**Finding the pressure that sets the band gap of NaHf2BiO6 (P4/mmm)**

Question: at which pressure does the band gap of NaHf2BiO6 (P4/mmm) reach 4.39 eV, within 0.02 eV? We answer this with PBE0@PBE calculations in GPAW. Structure relaxation was done separately, with r2SCAN. Only the settings 0, 5, 10 and 20 GPa are available for runs.

We start at 0 GPa. The result is 4.19 eV.

Run one sat at the edge of the available settings. The value it gave was too low. So the search can only move one way from here. Next up is 5 GPa, which gives 4.29 eV.

Drawing a straight line through the last two results gives about 10.0 GPa. The next run is at 10 GPa, the nearest option. The result is 4.39 eV.

This value is close enough to the target of 4.39 eV. The search took three runs.